The biaxial strain in the (0001) plane at which Ga4TeSeS2 (P3m1) reaches a chosen mean nearest-neighbour distance

The task is to find the biaxial strain in the (0001) plane at which the mean nearest-neighbour distance of Ga4TeSeS2 (P3m1) reaches 2.4407 Å, within 0.0010 Å. We answer it with PBE+D3(BJ) calculations in GPAW 26.7.0. Calculations are available only at -1.6, -0.8, 0, +0.8 and +1.6 %, so the answer has to be chosen from among these settings.

At +0.8 %, the first run gives a value of 2.4567 Å.

We know that stretching a crystal usually moves its atoms apart. With the value so far too high, this tells us to continue with 0 %, and that run yields 2.4501 Å.

Drawing a straight line through the last two results, we expect the target near -1.14 %. We therefore run at -0.8 %, the closest available setting, and obtain 2.4436 Å.

This moved towards the target but fell short, so we go further, to -1.6 %, and obtain 2.4371 Å.

Since no further setting lies between -1.6 % and -0.8 %, and neither of their results is within the tolerance of the target, no setting satisfies the condition. The closest is -0.8 %, which gives 2.4436 Å. Linear interpolation between the two results suggests that 2.4407 Å would be met at about -1.16 %.